We want a crystal with a formation energy of -2.6412 eV/atom, to within 0.1000 eV/atom, from a list of 11 crystals that contain tantalum. The calculations, with PBE in VASP 6.6.1, go one candidate at a time. We already know the mean atomic mass of all candidates. The table lists it.

| candidate | structure | mean atomic mass (u) |
|---|---|---|
| ScTaPb2O6 | Fm-3m | 73.63 |
| HfTaNb2N4 | P2/m | 75.16 |
| TaV2PO10 | Pm | 33.84 |
| TaNbGe | P3m1 | 115.50 |
| YTaPb2O6 | Amm2 | 78.03 |
| ScTa2GaO8 | Imm2 | 50.38 |
| TiTaN2 | R-3m | 64.21 |
| Ta4Co9Rh3 | P-6m2 | 97.68 |
| LiTaO3 | C2/m | 47.18 |
| Ti2TaRu3 | P4/mmm | 96.65 |
| HfTaSi | Pnma | 129.17 |

In earlier results for crystals that contain tantalum, the mean atomic mass and the formation energy have mostly risen together, so that a higher mean atomic mass meant a higher formation energy. The search follows this trend.

The calculation for ScTaPb2O6, the first candidate, gives -2.3634 eV/atom. To bring the value down toward the target, we take TiTaN2, with a lower mean atomic mass of 64.21 u. Its result is -1.3285 eV/atom. The rule of thumb does not hold for TiTaN2, whose result moved away from the target. Other things besides the mean atomic mass matter, so the search continues. To bring the value down toward the target, we take LiTaO3, with a lower mean atomic mass of 47.18 u. Its result is -2.6805 eV/atom. The value now falls within the accepted range around the target, so this is the crystal the search was after.